**Adjusting strain along [1-100] under uniaxial stress to reach a target volume per atom in Ga3InSe2S2 (P3m1)**

Using MACE-MPA-0+D3(BJ) in MACE, runs on Ga3InSe2S2 (P3m1) are made at several values of strain along [1-100] under uniaxial stress until the volume per atom comes to 25.14 Å³, within 0.04 Å³. Only the settings -3, -1.5, 0, +1.5 and +3 % were available for the calculations.

Starting at 0 %, the calculation yielded 24.69 Å³.

The present result is too low, and because stretching a crystal usually gives it more volume, the appropriate side of the range is clear. The next run, at +3 %, returned 25.14 Å³. The result agrees with the target of 25.14 Å³ within the tolerance, so no further runs are needed. The search took two runs.